### Crystals that contain zirconium screened for formation energy

The task is to find which of 12 crystals that contain zirconium has a formation energy of -0.9777 eV/atom, within 0.1000 eV/atom. The formation energy is calculated for one candidate at a time with PBEsol in VASP. Values of mean nearest-neighbour distance for each candidate, from earlier calculations, are listed below.

| candidate | structure | mean nearest-neighbour distance (Å) |
|---|---|---|
| Zr2TiWSi4 | Pmm2 | 2.5833 |
| KLaZr2Se6 | P4/mmm | 2.7806 |
| BaSrZrHfO6 | P4_2/mmc | 2.2358 |
| Sr2ZrMnO6 | P4/mmm | 2.0916 |
| Zr2TiSnS8 | C2/m | 2.4852 |
| ZrGeSnC | P3m1 | 2.2614 |
| ZrIn3 | Cu3Au type | 3.1371 |
| ZrVN2 | P4/mmm | 2.1816 |
| ZrHf2PdSi4 | Pm | 2.5282 |
| ZrHfTi2N4 | Pmm2 | 2.1660 |
| ZrHf4SnO12 | I222 | 1.9335 |
| Zr3Si6Ge3N16 | P1 | 1.7740 |

Earlier results show that formation energies of crystals that contain zirconium mostly rise with their mean nearest-neighbour distances. The choice of candidates follows this.

First run: ZrGeSnC, with a formation energy of 0.3960 eV/atom. Since the value is above the target, Zr3Si6Ge3N16 is chosen next for its smaller mean nearest-neighbour distance of 1.7740 Å. It yields -0.9636 eV/atom. The result matches the target, which identifies this crystal as the one sought and ends the search.